We search 10 crystals of space group I4/mmm that contain selenium for one with a density of 9.648 g/cm³ within 0.100 g/cm³, calculating density with PBE in VASP for one candidate at a time. Known values of mean atomic mass for all candidates are as follows.

```
candidate  mean atomic mass (u)
NaSe3                     64.98
Be2Se                     32.33
Ca2Se                     53.04
Ga2SeS3                   52.43
MgSe                      51.64
Cd4Se                    105.72
Ti4Se                     54.09
Mg2Se                     42.53
Be3Se2S                   36.17
PtSe2                    117.67
```

The selection is guided by earlier results for crystals of space group I4/mmm that contain selenium: in these, mean atomic mass and density mostly increase together.

1. The first candidate, Ti4Se, gives a density of 4.620 g/cm³.
2. The result is too low. Next is a crystal with a higher mean atomic mass: Cd4Se, with 105.72 u. It gives 6.565 g/cm³.
3. The last value lies below the target. Moving to a higher mean atomic mass, PtSe2 (117.67 u) is calculated, and 9.621 g/cm³ is obtained.

This is the crystal that was sought, and the search ends.